Using PET-OMAD-S in UPET, we calculate the mean nearest-neighbour distance of one candidate at a time, looking among 11 crystals that contain sodium for one that gives 3.1708 Å within 0.0200 Å.

Each candidate's mean atomic mass is known in advance and appears in the table.

| candidate | mean atomic mass (u) |
|---|---|
| Na6CdCl8 (Fm-3m) | 35.6 |
| Na3PSe2S2 (P2_1) | 40.3 |
| NaScSe2 (R-3m) | 56.5 |
| Na4Au2SbAs (Amm2) | 85.3 |
| NaHg (CsCl type) | 111.8 |
| NaSc2HgTe4 (P4/mmm) | 103.0 |
| NaScO2 (R-3m) | 25.0 |
| KNaCl2 (R-3m) | 33.2 |
| K4Na4Si3GeAs8 (C2) | 50.2 |
| Na3SbSe4 (I-43m) | 63.3 |
| Na2InAuP2 (P-4m2) | 70.0 |

A useful pattern from earlier results: among crystals that contain sodium, a higher mean atomic mass mostly comes with a larger mean nearest-neighbour distance. We will use this as a guide.

Our first calculation is for Na4Au2SbAs, with a result of 2.8111 Å. We are below the target, so we go to NaHg, whose mean atomic mass of 111.8 u is higher. This gives 3.1643 Å. This is within the tolerance of the target, so this crystal is the one we were looking for.